## Locating the biaxial strain in the (001) plane at which W2MoO9 (Cmmm) attains a target mean nearest-neighbour distance

The aim is to find the biaxial strain in the (001) plane that brings the mean nearest-neighbour distance of W2MoO9 (Cmmm) to 1.904 Å with a tolerance of 0.002 Å. Calculations are carried out at the PET-OMat-S level in UPET. No settings other than -4.5, -3, -1.5 and 0 % were included in the calculations.

Starting at 0 %, we obtain 1.920 Å. The present value is too high. Because stretching a crystal usually moves its atoms apart, the appropriate next setting is −3 %, and this yields 1.890 Å. A linear estimate from the two latest runs gives approximately −1.6 %. Running at the nearest available setting, −1.5 %, yields 1.905 Å. This value meets the target within the tolerance, and no further calculations are required.